This example shows how to search for the shear strain between [0001] and [11-20] that brings the minimum optical phonon frequency of Li2TaSbO6 (R3) to 167.8 cm⁻¹, within 0.4 cm⁻¹. Each run is a PBEsol calculation in VASP. Only the following settings are available for the runs: 0, +1.5, +3 and +4.5 %.

The first run, at 0 %, gives 168.6 cm⁻¹. Our first run sat at one end of the range of settings, and the value it gave was too high. The only way forward is towards the other end, so we try +1.5 % next and obtain 167.7 cm⁻¹. This lies within the tolerance, so the search is finished after two runs.